Task: determine the share of Ga replaced by Sb for which the lattice parameter a of GaAs (zinc blende) equals 5.791 Å to within 0.004 Å, using SevenNet-l3i5 calculations in SevenNet. Only 0, 3.7, 6.25 and 12.5 % may be used as settings for the runs.

The first run, at 12.5 %, gives 5.829 Å. The first run, at the outermost setting, gave a value that is too high. With that, the search can only move in one direction. Next comes 3.7 %, with a result of 5.774 Å. A linear estimate from the last two runs puts the target near 6.4 %. We take the closest setting, 6.25 %, and obtain 5.788 Å. That lies within the tolerance, and the search is complete after three runs.